# Tuning the band gap of AlGaIn2S6 (P-6m2) by pressure

Calculations with PBEsol in GPAW were used to determine the pressure for which AlGaIn2S6 (P-6m2) reaches a band gap of 0.325 eV, within 0.007 eV. The available runs are restricted to 0, 0.5, 1 and 2 GPa, and intermediate settings were not computed.

The search began at 0.5 GPa, where the value is 0.354 eV. This is too high, and since one run does not show which way to go, we made a second run at 0 GPa, which gives 0.320 eV.

This lies within the tolerance around the target of 0.325 eV, so the search ends after two runs. Interpolated between the calculated points, the value would be exactly 0.325 eV at around 0.074 GPa.